Runs with r2SCAN in VASP are used to find the share of Ti replaced by Sc at which Ti (hcp) reaches a linear thermal expansion coefficient at 300 K of 8.12 ×10⁻⁶/K. A deviation of up to 0.05 ×10⁻⁶/K is accepted. Calculations can be done for 0, 50, 87.5 and 100 % and for no other setting.

At 87.5 %, the first run yields 7.91 ×10⁻⁶/K. This lies below the target. A second run at 0 % should show which way to go. It yields 7.15 ×10⁻⁶/K.

That step was in the wrong direction. A run on the other side, at 100 %, gives 8.09 ×10⁻⁶/K. The tolerance is met, so the search ends. It took three runs in total.